We seek the strain along [0001] under uniaxial stress at which Al3AsP2 (P3m1) has a uniaxial stress of 0.7 GPa, within 0.1 GPa. The answer comes from GFN1-xTB calculations in tblite 0.8.0. Only the settings -1, -0.5, +0.5 and +1 % are available for runs.

The search begins at -0.5 %, with a result of -0.6 GPa. A value that is too low calls for a change of setting. Since more stretching needs more tensile stress, the change went toward +1 %. This gave 1.2 GPa. The last two runs suggest, on a straight line, about +0.58 %. So the next run is at +0.5 %, the nearest setting. It gives 0.6 GPa. The value falls within the tolerance. The search took three runs in all.